**Finding the share of C replaced by Ge at which Si2C (Pm) reaches a target lattice parameter a**

I looked for the share of C replaced by Ge that brings the lattice parameter a of Si2C (Pm) to 6.807 Å, within 0.040 Å, using PBEsol in VASP and trying one setting after another. I should add that I can only run the calculations at 0, 25, 50 and 75 % and at nothing in between.

My starting point was 25 %, and the result there was 7.352 Å. Since the result was too high and one point alone gives no direction, I added a run at 0 %, which came out at 6.833 Å. Since this lies within the tolerance, the search was complete after two runs.